**Which of the crystals of space group Fm-3m has the wanted transverse speed of sound?**

Which of these 15 crystals of space group Fm-3m has a transverse speed of sound of 0.950 km/s, within 0.100 km/s? To answer that, the candidates were calculated one at a time with PET-OMat-S in UPET. Here is the mean nearest-neighbour distance of each candidate, taken from earlier calculations:

```
candidate  mean nearest-neighbour distance (Å)
Ba2MnWO6                                 2.183
Au7W                                     2.927
Sr2PdWO6                                 2.154
K2CoAgF6                                 2.156
Cs2TlNiF6                                2.317
AlMo3                                    2.721
La2MnFeO6                                2.122
Zn6Mo                                    2.729
AuPt7                                    2.819
FeAu7                                    2.910
Sr2VSbO6                                 2.165
LaAl2FeO6                                2.030
BaSrZr2O6                                2.277
Ti2SnPbO6                                2.144
MgMn6InC2                                2.116
```

For crystals of space group Fm-3m, earlier results suggest a trend: the mean nearest-neighbour distance and the transverse speed of sound tend to move in opposite directions, so those with a larger mean nearest-neighbour distance mostly have a lower transverse speed of sound. This guides which one to pick.

For the first run I took Ti2SnPbO6, and the result is 3.526 km/s. Too high, so the next choice is a crystal whose mean nearest-neighbour distance is larger. That is Au7W, at 2.927 Å, and it comes out at 0.969 km/s. That is close enough to 0.950 km/s, so the search stops with this crystal.